**Screening of crystals of three elements for a target minimum direct gap**

The task is to identify which of 14 crystals of three elements has a minimum direct gap of 3.69 eV within 0.20 eV. Candidates are calculated one after another with RPBE, using VASP. All calculations were performed on structures previously relaxed with PBE.

The table below summarizes the mean atomic mass of each candidate, which does not need to be calculated.

```
candidate         structure  mean atomic mass (u)
LaRhO3                 R-3c                 57.96
HfSiO4                P-4m2                 45.10
HfZnO3                   Cm                 58.37
Rb2SnF6               P-3m1                 44.85
AgReO4               I4_1/a                 59.68
Cd2SiO4              I4/mmm                 45.27
Pb5SeS4                C2/m                124.32
Y2InN3               I4/mmm                 55.78
SrSnO3     cubic perovskite                 50.87
InAlN2                 P3m1                 42.45
CaClF              P6_3/mmc                 31.51
ZrHfO4             I4_1/amd                 55.62
SrMgO2                 Pnma                 35.98
Fe6TeSe5                R32                 71.46
```

In earlier results for crystals of three elements, the mean atomic mass and the minimum direct gap mostly change in opposite directions. This relation, limited to crystals of three elements, served as a guide in the search. For Fe6TeSe5, the first candidate, the minimum direct gap is calculated to be 0.24 eV. As the value falls short of the target, a candidate with a lower mean atomic mass is chosen, namely CaClF (31.51 u), which yields 5.76 eV. A linear estimate from the two most recent results points to a mean atomic mass of about 46.49 u. The nearest remaining candidate is Cd2SiO4, with 45.27 u, for which 1.79 eV is obtained. The straight line through the latest two results reaches the target near a mean atomic mass of 38.68 u. SrMgO2, whose mean atomic mass of 35.98 u is the closest of the remaining candidates, is calculated next and gives 3.64 eV. This is within the tolerance of the target, 3.69 eV, and this crystal is therefore identified as the one sought. The search ended after four runs.